Which of 15 films that contain gallium has a minimum direct gap of 1.984 eV, within 0.060 eV? To find out, the minimum direct gap is calculated with PBE in Quantum ESPRESSO for one candidate at a time.

Earlier calculations give the mean nearest-neighbour distance of each candidate, as listed in the following table.

| candidate | crystal structure | film | mean nearest-neighbour distance (Å) |
|---|---|---|---|
| AlGaSbAs(11-20) | P3m1 | 10.6 Å | 2.538 |
| AlGaO3(100) | C2/m | 20.9 Å | 1.847 |
| Ga2O3(0001) | R-3c | 4.5 Å | 1.845 |
| GaN(110) | zinc blende | 8.0 Å | 1.922 |
| Al2Ga3P5(11-20) | R3m | 3.9 Å | 2.304 |
| ScGaN2(11-20) | P3m1 | 6.8 Å | 1.945 |
| GaBiO3(001) | C2/m | 6.9 Å | 2.054 |
| Ga4In2AsP4N(100) | – | 8 Å, N at the surface | 2.276 |
| Ga4InAs2P3(11-20) | R3m | 4.0 Å | 2.369 |
| AlGa2B2P5(11-20) | R3m | 7.2 Å | 2.136 |
| AlGa3Sb2As2(11-20) | P3m1 | 10.5 Å | 2.520 |
| Ga3AlN4(010) | Cm | 6.4 Å | 1.872 |
| Ga5As2P3(100) | I-4m2 | 5.9 Å | 2.397 |
| GaAlN2(11-20) | P3m1 | 7.9 Å | 1.873 |
| AlGa4P5(100) | Imm2 | 7.8 Å | 2.355 |

Within films that contain gallium, earlier results show the minimum direct gap mostly falling as the mean nearest-neighbour distance rises, so that a larger mean nearest-neighbour distance points to a smaller minimum direct gap. This guides the selection. The search starts with AlGaO3(100). Its minimum direct gap is 2.757 eV. Being too high, the value points to a larger mean nearest-neighbour distance. Accordingly, AlGa2B2P5(11-20) (2.136 Å) is calculated next, giving 1.134 eV. According to a straight line through the two most recent results, the target corresponds to a mean nearest-neighbour distance of about 1.985 Å. Of the crystals not yet calculated, ScGaN2(11-20), with 1.945 Å, lies nearest, and it gives 1.986 eV. This meets the target: ScGaN2(11-20) gives 1.986 eV, after three runs in total.